Locating the share of Ca replaced by Pb at which CaF2 (fluorite) reaches a target transverse speed of sound

The aim is to find the share of Ca replaced by Pb that brings the transverse speed of sound of CaF2 (fluorite) to 2.2 km/s, within 0.1 km/s. We answer this with PBEsol in VASP. The available settings are limited to 0, 25, 50, 75 and 100 %.

We start at 0 % and obtain 3.6 km/s. Since the first run starts from the edge of the range and gives too high a value, the search can only move one way. The run with 25 % follows and gives 2.8 km/s. From a straight line through the two most recent runs, the target lies at roughly 44 %. At 50 %, the closest available setting, we find 2.3 km/s. This value is within the tolerance, which ends the search.